# Finding the biaxial strain in the (001) plane at which Hf2Zn3Rh3 (P4mm) reaches a given volume per atom

Runs with PBE in VASP were made to find the biaxial strain in the (001) plane at which Hf2Zn3Rh3 (P4mm) had a volume per atom of 16.04 Å³, within 0.01 Å³. Calculations could be carried out only at 0, +0.5, +1 and +1.5 %.

The search began at 0 %, which gave 15.99 Å³. The current value was too low, and stretching a crystal usually gives it more volume. Accordingly, +1 % was chosen as the next setting. Its run gave 16.08 Å³. A straight line through the last two runs reached the target at about +0.56 %. The nearest setting available was +0.5 %, which gave 16.04 Å³. This met the tolerance, and no further runs were needed. In total, three runs were made.

For reference, the runs described above are listed below in the order in which they were made.

| strain (%) | volume per atom (Å³) |
|---|---|
| 0 | 15.99 |
| 1 | 16.08 |
| 0.5 | 16.04 |